Which of 11 crystals of space group R-3m has a band gap of 2.4 eV, within 0.1 eV? Candidates are calculated one at a time, using AM05 in Elk. These calculations start from structures relaxed with PBEsol.

The table below gives the known mean atomic mass of each candidate.

| candidate | mean atomic mass (u) |
|---|---|
| MgPbN2 | 64.9 |
| MgSnN2 | 42.8 |
| GaAlN2 | 31.2 |
| MgGeN2 | 31.2 |
| NiO | 37.3 |
| ScInN2 | 46.9 |
| InAuO2 | 85.9 |
| InAgO2 | 63.7 |
| NaBrF2 | 35.2 |
| NaScO2 | 25.0 |
| TaNbC2 | 74.5 |

For crystals of space group R-3m, mean atomic mass and band gap tend to move in opposite directions. Earlier results show a higher mean atomic mass mostly paired with a smaller band gap. This steers the choice.

First up: ScInN2, with a calculated band gap of 1.8 eV. That is too low. The next candidate has a lower mean atomic mass: NiO, at 37.3 u. It gives 0.5 eV. Against expectation, NiO moved the result away from the target. The mean atomic mass does not explain everything. We are below the target and move to a lower mean atomic mass: GaAlN2, at 31.2 u, yields 2.3 eV. This crystal meets the target of 2.4 eV. The search stops.